Picking out one of the point defects in crystals that contain zirconium by its change in volume per atom

Which of 9 point defects in crystals that contain zirconium has a change in volume per atom of -0.69 %, within 0.10 %? To find out, we calculate the change in volume per atom with PBE+D3(BJ) in the unnamed plane-wave code, one candidate at a time. The following table gives, for each candidate, the distance to the site's neighbours found in earlier calculations.

| candidate | crystal structure | defect | mean distance to neighbours (Å) |
|---|---|---|---|
| ZrHfBr8 | P2 | Te-doped, cell of 40 atoms | 2.727 |
| ZrPtSe2S2 | P-3m1 | P-doped, cell of 48 atoms | 2.555 |
| ZrTi2Se5S | P3m1 | 20% Bi | 3.026 |
| Zr2Hf3Se10 | P-3m1 | Te-doped, cell of 45 atoms | 2.870 |
| ZrHf3Se3S5 | Cm | Sc-doped, cell of 24 atoms | 2.600 |
| ZrTi2SnTe8 | P2/m | Al-doped, cell of 48 atoms | 2.786 |
| ZrS2 | CdI2 type | Te-doped, cell of 27 atoms | 2.881 |
| Zr3Se4S2 | R3 | Sb-doped, cell of 36 atoms | 2.899 |
| Zr2TiSnN4Cl4 | Fmm2 | Ta-doped, cell of 36 atoms | 2.025 |

Our choice was guided by earlier results for point defects in crystals that contain zirconium, which show that those with a larger distance to the site's neighbours mostly also have a larger change in volume per atom. We start with Te-doped Zr2Hf3Se10. Its change in volume per atom is 0.75 %. This is too high, so we next take a crystal with a smaller distance to the site's neighbours: Sc-doped ZrHf3Se3S5, whose distance to the site's neighbours is 2.600 Å. It gives -1.15 %. Drawing a straight line through the last two results, we expect the target near a distance to the site's neighbours of 2.665 Å. The closest remaining candidate is Te-doped ZrHfBr8 (2.727 Å), which yields 0.61 %. At this point the search comes to an end. The rule and the results so far call for a distance to the site's neighbours between 2.600 Å and 2.727 Å, but every candidate still untried lies outside that range. The closest value obtained was -1.15 %, for Sc-doped ZrHf3Se3S5.